This search covers 8 crystals of space group P-4m2 that contain selenium. We seek a density of 5.616 g/cm³ within 0.080 g/cm³. Each candidate is calculated in turn with PBE+D3(BJ) in CP2K.

Below, each candidate appears with its known mean atomic mass.

```
candidate  mean atomic mass (u)
Cd6SeS5                   76.14
HgCdSe2                  117.74
Zn2TeSe                   84.33
ZnCdTeSe                  96.09
Cd2TeSe                  107.85
Hg6SeS5                  120.23
Mg2SeS                    39.91
Zn2SeS                    60.45
```

In earlier results for crystals of space group P-4m2 that contain selenium, a higher density mostly comes with a higher mean atomic mass. Candidates are chosen with this in mind.

1. For Mg2SeS, the first candidate, the density is 2.695 g/cm³.
2. Since the value is too low, we try ZnCdTeSe. Its mean atomic mass of 96.09 u is higher. The result is 5.575 g/cm³.

This crystal is the one sought, and the search stops.